Which share of O replaced by N gives MgV2O6 (C2/m) a gap between filled and empty levels of 2.53 eV, within 0.09 eV? Runs with PBEsol in VASP settle this. Only 0, 5.56, 8.33 and 16.67 % may be used as settings for the runs.

The first run, at 16.67 %, gives 0.76 eV. Since the first run was already at an end of the range and came out too low, all remaining settings lie on one side. 8.33 % is next and gives 0.91 eV.

The last step went the right way but not far enough, so we go on to 5.56 %. It gives 1.05 eV. The step was in the correct direction yet fell short, so we move further, to 0 %, and obtain 2.48 eV. The result agrees with the target of 2.53 eV within the tolerance, so no further runs are needed.